Search over pressure for a target electron mean free path at 300 K of Pd (fcc)

The aim was to find the pressure at which the electron mean free path at 300 K of Pd (fcc) reached 9.05 nm, within 0.10 nm. This was determined by calculations with PBEsol in the unnamed plane-wave code. Runs were possible only at the following settings: 0, 5, 10, 15 and 20 GPa.

At 10 GPa, the initial calculation yielded 8.61 nm. The result fell short of the target. With only one run, the direction of change was not yet known, so a further run was made at 20 GPa, which gave 9.51 nm. A straight line through the last two results reached the target at about 14.9 GPa. The nearest available setting was 15 GPa, which gave 9.07 nm. As this was within the tolerance, the search stopped at that point.